Using PET-OMat-S in UPET, we search for the share of Ge replaced by C that brings the lattice parameter a of SiGe (Imm2) to 3.20 Å, accepting any result within 0.05 Å. The setup allows runs at 0, 16.7, 66.7, 83.3 and 100 % only, and nothing in between.

At 66.7 %, the starting point, the result is 3.39 Å.

That is too high, and one run does not tell us which way to go, so we made a second run at 100 %. It gives 2.90 Å.

The last two runs define a straight line that crosses the target at about 80 %. At 83.3 %, the closest setting we can use, the result is 3.20 Å.

This result is inside the tolerance, so the search is complete.